### Finding the biaxial strain in the (001) plane that gives GaIn3N4 (P-43m) a chosen volume per atom

For GaIn3N4 (P-43m), the volume per atom should reach 14.45 Å³, give or take 0.01 Å³. The setting varied is the biaxial strain in the (001) plane, and each run uses PBEsol in VASP. Runs are available only at the following settings: -0.75, 0, +0.75 and +1.5 %.

Starting at 0 %, the calculation gives 14.39 Å³.

Going to +1.5 % is the natural next step, because the value is too low and stretching a crystal usually gives it more volume. The run at +1.5 % gives 14.52 Å³.

Drawing a straight line through the last two results puts the target near +0.69 %. The closest setting on offer is +0.75 %, and it gives 14.45 Å³.

This result is close enough to the target of 14.45 Å³, and the search stops after three runs.

The following table gathers every run described so far, listed in the order they were done.

| strain (%) | volume per atom (Å³) |
|---|---|
| 0 | 14.39 |
| 1.5 | 14.52 |
| 0.75 | 14.45 |